### Locating a prescribed transverse speed of sound within crystals of the Cu3Au type

This search runs through 13 crystals of the Cu3Au type one at a time, calculating the transverse speed of sound with PBEsol in VASP 6.6.1, until one gives 1.540 km/s within 0.050 km/s.

Previous calculations provide the following volume per atom for the candidates.

| candidate | volume per atom (Å³) |
|---|---|
| CoIr3 | 13.17 |
| HfZn3 | 15.69 |
| LaY3 | 31.82 |
| SrLa3 | 37.17 |
| TaPd3 | 15.01 |
| FePd3 | 13.99 |
| Al3Ag | 16.41 |
| LaIn3 | 26.05 |
| PdPt3 | 14.86 |
| SrCa3 | 43.22 |
| NiRu3 | 12.68 |
| AuRh3 | 14.34 |
| NbFe3 | 11.89 |

The search is guided by earlier results for crystals of the Cu3Au type, in which a larger volume per atom mostly came with a lower transverse speed of sound.

The search starts with LaIn3, which gives 2.075 km/s. Above target, so the next candidate is SrLa3, with a larger volume per atom of 37.17 Å³. It gives 1.575 km/s. The target is met by SrLa3, at 1.575 km/s, after two runs.